## Biaxial strain in the (0001) plane required for a given band gap of ZnTe (wurtzite)

The target is a band gap of 1.252 eV ± 0.009 eV for ZnTe (wurtzite). The biaxial strain in the (0001) plane is varied, and each setting is evaluated with PBEsol in Quantum ESPRESSO 7.5. No settings other than -1.2, 0, +1.2 and +2.4 % are accessible in the calculations.

An initial calculation at +2.4 % resulted in 1.115 eV. A value that was too low was obtained with the first run, which used an extreme setting. Settings on one side only are left to be tried. +1.2 % was run next and yielded 1.252 eV. This lies within the tolerance, and the search was completed.